## Searching crystals with the zinc-blende structure for a target band gap

Which of 12 crystals with the zinc-blende structure has a band gap of 4.27 eV, within 0.20 eV? This is found by calculations with GLLB-SC in GPAW, one candidate at a time. The crystal structures were relaxed beforehand with PBE. This is a different method. The mean atomic mass of each candidate is available beforehand. It is shown here.

```
candidate  mean atomic mass (u)
AgI                       117.4
BN                         12.4
AlAs                       51.0
AgCl                       71.7
HfC                        95.3
AlP                        29.0
AlN                        20.5
SiC                        20.0
SiSn                       73.4
ZnSe                       72.2
BAs                        42.9
GaN                        41.9
```

Earlier results for crystals with the zinc-blende structure show that those with a higher mean atomic mass mostly have a smaller band gap. This is used to guide the choice. First, BAs is calculated. The result is 1.76 eV. Too low a value is found. Next comes BN, whose mean atomic mass is lower, at 12.4 u. The result is 6.63 eV. The last two results are joined by a straight line. It meets the target near a mean atomic mass of 27.2 u. So AlP is taken, at 29.0 u, and gives 2.83 eV. The target is placed at a mean atomic mass of about 22.7 u by a straight line. The nearest candidate left is AlN, with 20.5 u. It gives 5.98 eV. Among the untried candidates, none has a mean atomic mass between 20.5 u and 29.0 u. This interval is where the wanted crystal is expected, given the results so far and the search rule. The search is therefore ended without a hit. The closest value was 2.83 eV, for AlP.